**Search over pressure for a chosen shortest interatomic distance of Cu (fcc)**

Question: at which pressure does the shortest interatomic distance of Cu (fcc) reach 2.44 Å, within 0.01 Å? I answer it with PBE calculations in the unnamed code. Runs are possible at -2, 0, 0.9, 2.1, 4.5, 9, 15, 22.5 and 30 GPa only, so I have to work with those points.

I start at 4.5 GPa, which gives 2.54 Å. The value so far is too high. Since pressure usually brings the atoms closer together, I moved to 30 GPa, which gives 2.44 Å. That is within the tolerance, so I stop here after two runs.